Target: a mean nearest-neighbour distance of 2.482 Å for Pt6Si2Ge (P-6), within 0.002 Å. Setting: biaxial strain in the (0001) plane. Method: PBEsol in VASP 6.6.1. Calculations are available only at -1.5, 0, +1.5 and +3 %.

At 0 %, the result is 2.457 Å. So far the value is too low. The next setting is +1.5 %, chosen because stretching a crystal usually moves its atoms apart. It gives 2.470 Å. The last two runs suggest, by a straight line, about +2.9 %. The closest setting we can use is +3 %. It yields 2.483 Å. The result lies within the tolerance. The search ends after three runs.